**Mg3ZnO4 (P4/mmm): finding the pressure that gives a chosen lattice parameter c**

The task is to find the pressure that gives Mg3ZnO4 (P4/mmm) a lattice parameter c of 8.12 Å, to within 0.01 Å. The lattice parameter c is calculated with LDA in SIESTA. The available runs are limited to 0, 5, 10 and 20 GPa.

Starting at 0 GPa, we obtain 8.37 Å. The current value is too high. Since pressure usually shortens the lattice parameters, the setting should move accordingly. The next run uses 5 GPa. Its value is 8.30 Å.

A linear estimate from the last two runs puts the target near 17.9 GPa. We run at 20 GPa, the closest available setting, and obtain 8.12 Å. This lies within the tolerance. The search ends here.